# Target volume per atom of Y2GeSb2Te7 (P3m1) via control of biaxial strain in the (0001) plane

The question is at which biaxial strain in the (0001) plane the volume per atom of Y2GeSb2Te7 (P3m1) equals 30.812 Å³, to within 0.100 Å³. It is answered by rev-vdW-DF2 calculations carried out in Quantum ESPRESSO 7.5. Runs are available only at the following settings: -3, -1.5, 0, +1.5 and +3 %.

The initial calculation at 0 % yields 32.036 Å³. The current result is too high. It is known that stretching a crystal usually gives it more volume. Accordingly, -1.5 % is chosen next. Result: 31.442 Å³. Assuming a linear dependence between the last two runs gives -3.1 %. The closest setting available, -3 %, yields 30.833 Å³. The tolerance is met. No further runs are made.